**The volume per atom of TiPtSiGe (Pmc2_1) as a function of biaxial strain in the (001) plane**

I now ask what biaxial strain in the (001) plane brings the volume per atom of TiPtSiGe (Pmc2_1) to 16.332 Å³, allowing a tolerance of 0.030 Å³. To find out, I carried out a series of r2SCAN calculations in GPAW 26.7.0. The available data are limited to the settings 0, +1.5, +3 and +4.5 %.

At +4.5 %, the starting point, the result is 16.780 Å³.

The search has so far produced a value that is too high. As stretching a crystal usually gives it more volume, the setting to try next is +3 %. Its result is 16.541 Å³.

A linear estimate from the last two results places the target near +1.7 %. I therefore ran at +1.5 %, the closest setting available, which gives 16.316 Å³.

That is close enough to 16.332 Å³, and the search is complete.

I summarise the runs of this section in the table below, keeping the order in which they were done.

| strain (%) | volume per atom (Å³) |
|---|---|
| 4.5 | 16.780 |
| 3 | 16.541 |
| 1.5 | 16.316 |